This entry finds the biaxial strain in its plane at which the band gap of MgZnSn6O8 (single layer) reaches 2.936 eV, within 0.009 eV. Calculations with r2SCAN in VASP supply each value. Only the settings 0, +1, +2 and +4 % are available for this search.

Starting at 0 %, the calculation gives 2.965 eV. The first result, from a setting at the end of the range, lies above the target. The remaining settings all lie on one side, and the search picks +2 % from them. This run returns 2.897 eV.

The last two runs, joined by a straight line, point to about +0.9 %. The search takes +1 %, the nearest available, and obtains 2.942 eV. The value falls within the tolerance of the target, which ends the search.